One of 16 crystals that contain germanium is wanted whose band gap is 1.15 eV within 0.10 eV. The band gap comes from r2SCAN runs in GPAW, one crystal per run. Before the property calculations, each structure was relaxed with PBE.

The mean atomic mass of each candidate is already known:

| candidate | structure | mean atomic mass (u) |
|---|---|---|
| Sc2GeSe4 | I-4m2 | 68 |
| ZrSi2GeN4O2 | P1 | 31 |
| Si5GeC6 | P31m | 24 |
| Si11Ge | Cm | 32 |
| Si4Ge5Sn | Cm | 59 |
| GeSn3O8 | Pmmm | 46 |
| HfGe2N4 | R3m | 54 |
| BaGe | Cmcm | 105 |
| CaPd2Ge2 | I4/mmm | 80 |
| W2MoSi4Ge2 | C2 | 80 |
| CoCuGe2 | Pmn2_1 | 67 |
| Ge3N4 | P6_3/m | 39 |
| SiGe | P-6m2 | 50 |
| Au2Ge2S5 | P-3m1 | 78 |
| SiGeSn | Pmma | 73 |
| Fe2SiGe | P2_1 | 53 |

The mean atomic mass serves as a guide here, since earlier results for crystals that contain germanium show that a higher mean atomic mass mostly comes with a smaller band gap. We start with Si4Ge5Sn and obtain 0.54 eV. The result is below the target. We move to a lower mean atomic mass and take GeSn3O8 (46 u), which gives 1.09 eV. This is the crystal that was looked for. Total: two runs.